We want the strain along [001] under uniaxial stress at which the density of SiGe2C (Cm) comes to 4.748 g/cm³, give or take 0.005 g/cm³. Calculations with r2SCAN in VASP should tell us. The choice is restricted to the settings we can actually run, which are 0, +1.5, +3 and +4.5 %.

Starting point: 0 %, which gives 4.791 g/cm³. So far the result is too high. We know that stretching a crystal usually lowers its density, so that points to +1.5 % as the next setting. It gives 4.748 g/cm³. That result is within the tolerance, which wraps up the search after two runs.